Task: find which of 12 crystals that contain molybdenum has a formation energy of −0.613 eV/atom, within 0.040 eV/atom. The formation energy is calculated for one candidate at a time with r2SCAN+rVV10 in the unnamed plane-wave code.

The mean atomic mass is available for all candidates beforehand:

```
candidate     structure  mean atomic mass (u)
WMo2Te2Se2S2       P3m1                  94.8
W2Mo2TeSe7           Cm                 103.3
TaMoSe4              Cm                  98.8
NbW2MoSe4S4       P-6m2                  83.4
Mo4TeS7              Cm                  61.3
MoO3               Cmcm                  36.0
NbMoS4               Cm                  52.8
Pt2Mo2Te7Se          Pm                 129.5
TiTaMo2Te8         Pmm2                 120.1
AlOs2Mo         Heusler                 125.8
MoTe2            P6_3mc                 117.0
W2Mo2Te7Se           Pm                 127.6
```

Within crystals that contain molybdenum, candidates with a higher mean atomic mass have mostly shown a higher formation energy in earlier results, which directs the selection.

1. W2Mo2Te7Se comes first and gives −0.235 eV/atom.
2. The result lies above the target, so the search moves to a lower mean atomic mass. W2Mo2TeSe7, at 103.3 u, gives −0.615 eV/atom.

This crystal is the one sought, and the search ends.